We ask at which pressure the mean nearest-neighbour distance of Si2Ge3Sn2C (R3m) reaches 2.356 Å, within 0.001 Å, and answer this with PBEsol calculations in VASP. No settings other than 0, 1, 2 and 3 GPa were considered in the runs.

The search opens with a run at 0 GPa, which gives 2.366 Å.

The current value is too high, and the physics offers a clear guide here: pressure usually brings the atoms closer together. Following this, the search turns to 2 GPa, where the value is 2.347 Å.

A linear estimate from the last two results places the target near 1.1 GPa. We therefore run at 1 GPa, the closest available setting, and obtain 2.356 Å.

This meets the target of 2.356 Å within the tolerance, which concludes the search after three runs.